The question addressed here is at which biaxial strain in the (001) plane the density of Y2Re4SiGeC2 (Amm2) equals 10.84 g/cm³ to within 0.01 g/cm³. Calculations with CHGNet 0.3.0 in the chgnet package are used to answer it. The available runs are restricted to the settings -1.6, -0.8, 0, +0.8 and +1.6 %.

A first calculation at +1.6 % gives 10.76 g/cm³. As the current value is too low and stretching a crystal usually lowers its density, the search moves to +0.8 %. The result there is 10.80 g/cm³. A linear estimate from the last two runs places the target near 0.00 %. The closest setting available, 0 %, yields 10.84 g/cm³. This lies within the tolerance, and the search is complete after three runs.